Which of the crystals that contain platinum reaches a given mean nearest-neighbour distance

The question here is which of 13 crystals that contain platinum reaches a mean nearest-neighbour distance of 2.7754 Å, within 0.0100 Å. Candidates are calculated one after the other with optB88-vdW, using VASP. The table below lists the mean atomic mass of each candidate, which was known before the search began.

| candidate | structure | mean atomic mass (u) |
|---|---|---|
| CoPd2PtGe4 | Pm | 95 |
| Fe2NiPt | P2/m | 91 |
| PtSn | NiAs type | 157 |
| Ti2Co3PtIr2 | C2/m | 107 |
| PdPtSi | P6_3/mmc | 110 |
| Al2Pt | antifluorite | 83 |
| NiPt2Si6 | Immm | 69 |
| Mn3AlPt4 | Im-3m | 122 |
| PtSi2SnC2 | Imm2 | 66 |
| NiPtGe2 | Pmc2_1 | 100 |
| ZnPtAs2 | R3m | 103 |
| NbPt6Mo | P-6m2 | 170 |
| LaNi2Pt3 | Cmmm | 140 |

Earlier results for crystals that contain platinum show that those with a higher mean atomic mass mostly have a larger mean nearest-neighbour distance. This guides the choice of candidates.

The first candidate is LaNi2Pt3, and its mean nearest-neighbour distance comes out as 2.6683 Å.

That is below the target. The next candidate therefore has a higher mean atomic mass: PtSn, at 157 u, which gives 2.7726 Å.

With this result the search is complete. It took two runs in total.